Goal: among 12 crystals that contain titanium, one with a Young's modulus of 295.91 GPa, within 10.00 GPa. Candidates run one by one with PBEsol in the unnamed code. The table gives the volume per atom of each candidate, taken from earlier calculations.

| candidate | volume per atom (Å³) |
|---|---|
| TiNiSi4 (R-3m) | 14.44 |
| TiAlPt2 (P4mm) | 15.43 |
| Ti6C5 (C2/m) | 10.84 |
| TiAlNiRu (P4mm) | 13.13 |
| HfTiWC3 (P3m1) | 10.72 |
| TiNbSi3Ge (C2) | 14.48 |
| TiZnCo6C2 (P4/mmm) | 10.07 |
| TiAlNi2 (Heusler) | 12.37 |
| TiGeN2O (Cc) | 15.42 |
| HfTiPb2O6 (R3m) | 13.18 |
| Ti2MoGe2 (P4/mbm) | 15.24 |
| TiMoN (Imma) | 11.78 |

In earlier results for crystals that contain titanium, the Young's modulus is mostly lower when the volume per atom is larger. This is used to pick candidates.

HfTiWC3 first: 511.65 GPa.

This is too high, so a crystal with a larger volume per atom is taken next: TiNiSi4, whose volume per atom is 14.44 Å³. It gives 202.67 GPa.

By a straight line through the last two points, the target lies near 13.32 Å³ in volume per atom. HfTiPb2O6 (13.18 Å³) is nearest and gives 102.91 GPa.

Contrary to the guide, HfTiPb2O6 is further off. Volume per atom alone does not set the result. Continuing. As the value was too low, Ti6C5 was taken next because of its smaller volume per atom of 10.84 Å³. A value of 410.13 GPa was obtained.

The last two results, joined by a straight line, reach the target at a volume per atom of approximately 11.71 Å³. The next candidate is therefore TiMoN (11.78 Å³), giving 292.82 GPa.

It is within tolerance, so this is the crystal sought.